Which of 9 films that contain germanium has a work function of 4.0 eV, within 0.1 eV? The work function is calculated with r2SCAN in the unnamed plane-wave code, one candidate at a time.

Known values of the mean nearest-neighbour distance, from earlier calculations:

| candidate | crystal structure | film | mean nearest-neighbour distance (Å) |
|---|---|---|---|
| CoNiSiGe(010) | Pmn2_1 | 5.3 Å | 2.298 |
| BaPdSiGe2(100) | I4mm | 4.5 Å | 2.654 |
| GeSn2C(100) | Pmn2_1 | 5.8 Å | 2.292 |
| TiSiGe(110) | F222 | 8.4 Å | 2.529 |
| ThRu2Ge2(100) | I4/mmm | 4.2 Å | 2.512 |
| ZrTiSi3Ge(100) | C2 | 4.4 Å | 2.486 |
| Ni4SiGe(010) | – | 10 Å, Ge at the surface | 2.304 |
| WMo3Si2Ge2(100) | – | 10 Å, W at the surface | 2.505 |
| NiPdSiGe(100) | Pmn2_1 | 6.7 Å | 2.313 |

Earlier results for films that contain germanium suggest that a larger mean nearest-neighbour distance usually comes with a smaller work function. The search uses this.

The search starts with CoNiSiGe(010), which gives 4.8 eV. Above the target. TiSiGe(110) has a larger mean nearest-neighbour distance, 2.529 Å, and gives 4.0 eV. This is the crystal that was looked for, so the search ends.